# Screening of single layers for a chosen in-plane Young's modulus

Among 9 single layers, one with an in-plane Young's modulus of 147.94 N/m is sought. The tolerance is 2.00 N/m. Calculations use PBE+D3 in GPAW and cover one candidate per run.

Input data: the mean nearest-neighbour distance of each candidate, from earlier calculations.

```
candidate  mean nearest-neighbour distance (Å)
GaInTe2                                   2.70
SnI2                                      3.21
PbI2                                      3.26
GaInS2                                    2.45
GaTe                                      2.57
GaS                                       2.36
GaSe                                      2.47
AlBSb2                                    2.26
AlBN2                                     1.54
```

For single layers, earlier results link the mean nearest-neighbour distance to the in-plane Young's modulus. A larger mean nearest-neighbour distance mostly means a lower in-plane Young's modulus. Candidates are chosen accordingly.

First, SnI2 is tried. Its in-plane Young's modulus is 15.89 N/m. Since the value is too low, AlBSb2 follows. Its mean nearest-neighbour distance of 2.26 Å is smaller. The calculation gives 56.23 N/m. Too low. The next pick is AlBN2, whose mean nearest-neighbour distance is smaller, at 1.54 Å. It gives 148.30 N/m. This crystal is the one sought. The search ends after three runs.